In this part I wanted to find out which of 13 films that contain oxygen has a work function of 4.4 eV, within 0.1 eV. I calculated the work function for one candidate at a time with PBE in the unnamed plane-wave code.

The following table shows the mean nearest-neighbour distance of the candidates, as known from earlier calculations.

```
candidate	crystal structure	film	mean nearest-neighbour distance (Å)
Ti4O5(100)	I4/m	9.9 Å	2.00
Sr2NiWO6(100)	I4/m	8.4 Å	1.99
Ru3W3S2O10(100)	–	10 Å, S at the surface	1.98
SrEuO2(110)	P4/mmm	7.7 Å	2.50
Ba6Ca4Pd5O15(100)	–	10 Å, Ca at the surface	2.19
Na3WMo2O6(100)	C2/m	10.1 Å	2.08
SrRuO3(001)	Pnma	5.6 Å	2.03
SrCu2O3(100)	Pmmn	9.9 Å	2.01
In3Cu5O4(100)	P2	9.0 Å	1.97
Y2BiO2(100)	I4/mmm	5.8 Å	2.36
NaLaNi2O4(010)	Amm2	7.3 Å	1.97
Ga2CO(11-20)	P3m1	10.0 Å	1.95
Na2CoRuO4(010)	C2/m	7.6 Å	2.04
```

My choice was guided by a trend in earlier results for films that contain oxygen: those with a larger mean nearest-neighbour distance mostly have a smaller work function.

The search started with Sr2NiWO6(100), whose work function turned out to be 5.0 eV. Since the result was above the target, I moved to a larger mean nearest-neighbour distance and tried Na3WMo2O6(100) (2.08 Å), which gave 3.1 eV. I drew a straight line through my last two results, which reaches the target at a mean nearest-neighbour distance of roughly 2.02 Å. I therefore chose SrRuO3(001), whose mean nearest-neighbour distance is 2.03 Å, and got 4.0 eV. From a linear estimate based on the last two results, the target should lie near a mean nearest-neighbour distance of 2.01 Å. The closest remaining candidate was SrCu2O3(100), at 2.01 Å, which gave 4.4 eV. That meets the target of 4.4 eV within the tolerance, so this is the crystal I wanted, found after four runs.